Which of 8 crystals of three elements has an estimated Vickers hardness of 21.33 GPa, within 0.60 GPa? We calculate the estimated Vickers hardness for one candidate at a time, using revPBE+D3(BJ) in CP2K. Below is the volume per atom of each candidate. These numbers are from earlier calculations.

\begin{tabular}{lr}
\hline
candidate & volume per atom (Å³) \\
\hline
InAlSb2 (P-4m2) & 31.33 \\
Al3As2P (P3m1) & 21.33 \\
AlIn2Sb3 (P3m1) & 32.45 \\
B3SbAs2 (Imm2) & 14.65 \\
B3SbP2 (Imm2) & 12.98 \\
AlIn2As3 (P3m1) & 26.07 \\
AlBSb2 (P-4m2) & 22.84 \\
Al2AsP (R3m) & 20.90 \\
\hline
\end{tabular}

The choice was guided by earlier results for crystals of three elements. In that group, those with a larger volume per atom mostly have a lower estimated Vickers hardness.

We start with B3SbAs2. The result is 17.82 GPa. That value is too low. We move to a smaller volume per atom and take B3SbP2, whose volume per atom is 12.98 Å³. The result is 21.38 GPa. It meets the target within the tolerance. The search needed two runs to find this crystal.